Which of the crystals of three elements has the wanted density

The task is to find, among 14 crystals of three elements, a crystal with a density of 4.2 g/cm³. The tolerance is 0.1 g/cm³. The calculations use PET-OMAD-S+D3(BJ) in UPET 0.3.1, one candidate at a time. The table below lists the mean atomic mass of each candidate. These values are already known.

```
candidate	structure	mean atomic mass (u)
ZrSiO4	I4_1/amd	30.6
LiHO	P4/nmm	8.0
BaHI	P4/nmm	88.4
Zn4SeS3	P3m1	54.6
Cd2TeS	P-4m2	96.1
AlGa2N3	P6_3mc	34.7
Zn3Se2S	Cmc2_1	64.4
LiZnP	half-Heusler	34.4
Zn2SeS	P3m1	60.4
ScAlO3	R32	24.0
Bi2SeO2	I4/mmm	105.8
LaOF	half-Heusler	58.0
Si5SnC6	P31m	27.6
Sc6AlN7	R-3m	28.2
```

Earlier results for crystals of three elements help here. In them, mean atomic mass and density mostly increase together. The choice of candidate follows from this.

First, Zn3Se2S is calculated. Its density is 5.2 g/cm³. Since the result is too high, the next candidate has a lower mean atomic mass. It is LaOF, whose mean atomic mass is 58.0 u. The calculation gives 6.1 g/cm³. The result for LaOF is further from the target than before. This runs against the rule of thumb. Other factors besides the mean atomic mass play a part. The search continues. Since the result is too high, the next candidate has a lower mean atomic mass. It is Sc6AlN7, whose mean atomic mass is 28.2 u. The calculation gives 4.5 g/cm³. The last two results define a straight line. That line reaches the target at a mean atomic mass of about 22.6 u. Of the candidates left, ScAlO3 is nearest (24.0 u). It yields 4.0 g/cm³. This result is too low. A crystal with a higher mean atomic mass is tried next. That is Si5SnC6, with a mean atomic mass of 27.6 u. It gives 4.2 g/cm³. This is within the tolerance of the target. This crystal is the one we were looking for.